We are given 11 crystals of space group P4/nmm that contain nitrogen and wish to find one whose density lies within 0.2 g/cm³ of 7.0 g/cm³. The density is computed for a single candidate at a time, with PBEsol in the unnamed code. Each candidate's mean atomic mass is available in advance, and the values are set out below.

| candidate | mean atomic mass (u) |
|---|---|
| TiV2N | 40.94 |
| Zr2CN | 52.12 |
| TaAlN | 73.98 |
| TaSN | 75.67 |
| Ti2CN | 30.44 |
| RuMoN | 70.34 |
| ZrTiN2 | 41.78 |
| La2BiN | 125.20 |
| TiSiN2 | 25.99 |
| TiCrN2 | 31.97 |
| BaZrN2 | 64.14 |

In earlier results for crystals of space group P4/nmm that contain nitrogen, those with a higher mean atomic mass have mostly had a higher density, so we choose candidates with this in mind.

1. We begin with TaSN, and its density is found to be 10.0 g/cm³.
2. Too high, so a lower mean atomic mass is wanted. We take Ti2CN (30.44 u), which yields 5.3 g/cm³.
3. A straight line through the last two results puts the target at a mean atomic mass of about 46.80 u. Of the candidates left, ZrTiN2 (41.78 u) comes nearest, and it gives 6.5 g/cm³.
4. Since the value is too low, we choose Zr2CN, with a higher mean atomic mass of 52.12 u, and obtain 7.0 g/cm³.

So this is the crystal we were seeking, and no further candidates need be examined.